Target strain normal to the plane of W3MoTe8 (P-6m2): search over the biaxial strain in the (0001) plane

This search seeks the biaxial strain in the (0001) plane for which the strain normal to the plane of W3MoTe8 (P-6m2) equals 0.90 % within 0.20 %. All runs are rev-vdW-DF2 calculations in VASP. Only the settings -3, -1.5, +1.5 and +3 % are available for calculation.

A first calculation at −3 % gives 1.55 %. The last result was too high. The relevant physical fact is that a crystal that is stretched in a plane usually gets thinner across it. Accordingly, −1.5 % was chosen next. This run gave 0.77 %. The deviation from 0.90 % is within the tolerance. In total, the search took two runs. An interpolation between the runs gives about −1.75 % for exactly 0.90 %.